Solution: tuning the minimum direct gap of ZrSnPb2O6 (Amm2) through the pressure

Question: for which pressure is the minimum direct gap of ZrSnPb2O6 (Amm2) equal to 3.349 eV, within 0.020 eV? I settle it with calculations at the r2SCAN level in VASP. Runs are only possible at 0, 3, 6 and 9 GPa.

Starting at 0 GPa, I get 2.962 eV.
I began with the setting at the end of the range. The value there is too low, so the remaining candidates all lie on one side, and I continue with 3 GPa, which gives 3.130 eV.
I draw a straight line through the last two results. It meets the target near 6.9 GPa, so I run at 6 GPa, the closest setting, and get 3.260 eV.
A linear estimate from the last two runs puts the target at about 8.1 GPa. I use the nearest setting, 9 GPa, and obtain 3.349 eV.
With this I have met the target of 3.349 eV after four runs.